Setting the density of Ti3Nb2C2N3 (R3m) by adjusting the biaxial strain in the (0001) plane

At what biaxial strain in the (0001) plane does Ti3Nb2C2N3 (R3m) reach a density of 6.31 g/cm³, to within 0.01 g/cm³? Calculations with MACE-MPA-0 in MACE answer this. Any answer must be taken from the settings that can actually be run, which are 0, +0.75, +1.5 and +2.25 %.

At 0 %, the first value obtained is 6.36 g/cm³. The value so far is too high. Since stretching a crystal usually lowers its density, the next run moves to +1.5 %, which gives 6.26 g/cm³. A linear estimate from the last two runs gives about +0.75 %. The nearest setting we can use is +0.75 %, and it yields 6.31 g/cm³. The result lies within the tolerance, which ends the search after three runs.

The runs mentioned on this page are tabulated below in the sequence they were done.

```
strain (%)	density (g/cm³)
0	6.36
1.5	6.26
0.75	6.31
```